**Selection from crystals of space group I-42m by band gap**

The search covers 10 crystals of space group I-42m, with the aim of finding a band gap of 1.536 eV (tolerance 0.100 eV). Candidates were calculated one after another with TPSS in VASP. All crystal structures were relaxed beforehand with r2SCAN. The mean atomic mass of each candidate, known beforehand, is listed below.

| candidate | mean atomic mass (u) |
|---|---|
| ZnGa2SiN4 | 36 |
| ZnGa2SnN4 | 47 |
| ZnGa2GeN4 | 42 |
| HfZnGa2N4 | 55 |
| In4GeSb2Se | 107 |
| KLaSn2O6 | 51 |
| CdAu2SnS4 | 94 |
| Cu3SbS4 | 55 |
| In2CdS4 | 67 |
| KLaZr2O6 | 46 |

The choice of candidates relied on earlier results for crystals of space group I-42m, in which the band gap is mostly smaller where the mean atomic mass is higher.

The calculation for CdAu2SnS4, taken first, yields 0.000 eV.

To raise the result, a candidate with a lower mean atomic mass was selected: In2CdS4, with 67 u. It gives 1.567 eV.

This crystal meets the criterion, and the search stops here.